This section determines which thickness of a film with (10-10) faces brings the electron affinity of AlN (wurtzite) to 3.12 eV within 0.01 eV, using PBE in GPAW. Calculations are available only at 5.4, 8.1, 10.9 and 13.6 Å.

Beginning at 13.6 Å, the calculation returns 2.95 eV.

A value that is too low at the extreme setting of the range leaves only one direction open. The search continued with 8.1 Å and obtained 3.09 eV.

The result approached the target but did not reach it. A further step to 5.4 Å gives 3.12 eV.

The value falls within the tolerance, which ends the search after three runs.